### Finding the number of layers at which In2SeS (R3m) reaches a target band gap

To answer at which number of layers the band gap of In2SeS (R3m) reaches 2.422 eV within 0.060 eV, runs with PBE0@PBE in GPAW are carried out. The crystal structures had been relaxed beforehand with PBE+D3(BJ). Within this work, runs are possible at 1, 2, 3 and 4 layers and at no other settings.

At 3 layers, the first run yields 2.093 eV. This is too low, and a single run does not show which way to go, so a second run is made at 4 layers. It gives 1.887 eV. Moving away from the target means the other side must be tried, so a run is made at 2 layers, which yields 2.436 eV. This is within the tolerance, so the search ends here.